**Effective electron mass among crystals that contain bismuth**

Exercise: which of 16 crystals that contain bismuth has an effective electron mass of 0.654 mₑ, within 0.030 mₑ? The effective electron mass is calculated one candidate at a time with PBE in VASP 6.6.1.

Values of band gap for the candidates, known from earlier calculations, are given in the table.

```
candidate       structure  band gap (eV)
Cs2PdBiAs            Amm2           0.53
Y2TaBiO7             Imma           2.18
Bi2Sb2PClO4            Cm           1.15
ScAlBi2O6           P-6m2           1.29
CsRbTl2Bi4O8           C2           2.24
MgSnBi2O6              Cm           2.64
Na2Bi2Te3Se          Imm2           0.44
YPb2BiO6            Fm-3m           1.94
Na4Bi3SbSe8          R-3m           1.12
BiSbTe2Se              Pm           0.30
In3BiO6                R3           1.74
NbSi2BiO8           I-4m2           1.09
Ca2TaBiO6            I4/m           2.53
CsRb3Pd2Bi2As2       Amm2           0.45
Al2Ga5BiO12            R3           1.90
Al4BiSb3            P-4m2           0.75
```

In earlier results for crystals that contain bismuth, crystals with a larger band gap mostly have a larger effective electron mass. This rule, which applies to crystals that contain bismuth, directs the search.

For Na4Bi3SbSe8, the first candidate, the calculation gives 0.245 mₑ.

This is too low, so a crystal with a larger band gap is tried next: YPb2BiO6, whose band gap is 1.94 eV. It gives 0.332 mₑ.

The result falls short of the target. We therefore choose MgSnBi2O6, whose band gap is larger (2.64 eV), and obtain 0.702 mₑ.

Drawing a straight line through the last two points gives a target band gap of about 2.55 eV. The candidate closest to this is Ca2TaBiO6, with 2.53 eV. It yields 0.657 mₑ.

Since this agrees with the target 0.654 mₑ, the crystal sought has been found.